We search 11 crystals of space group R3m for a maximum zone-centre phonon frequency without LO shift of 335 cm⁻¹, within 20 cm⁻¹, using SevenNet-0 calculations in SevenNet 0.13.0, one candidate after another. Earlier calculations give the bulk modulus of each candidate, listed in the table below.

| candidate | bulk modulus (GPa) |
|---|---|
| Zr2SnPbO6 | 102 |
| HgSnCO | 109 |
| Al2In3As4P | 51 |
| Si3PbC4 | 156 |
| Sc3GaInN5 | 188 |
| MgZnCd2O4 | 102 |
| GaBP2 | 101 |
| Zn5Te4Se | 45 |
| Sc2Zn2CdO6 | 135 |
| HfTaSiC | 174 |
| HfTaVC2 | 238 |

For crystals of space group R3m, the bulk modulus and the maximum zone-centre phonon frequency without LO shift mostly rise together in earlier results, with a higher bulk modulus going with a higher maximum zone-centre phonon frequency without LO shift. The choice below follows this. Starting with GaBP2, the result is 595 cm⁻¹. Too high. A lower bulk modulus is needed, so Zn5Te4Se (45 GPa) is next, giving 194 cm⁻¹. From a linear estimate based on the last two results, the target lies near a bulk modulus of 65 GPa. We take Al2In3As4P (51 GPa) and get 325 cm⁻¹. Since the result lies within the tolerance, the search is over and this crystal is the one sought.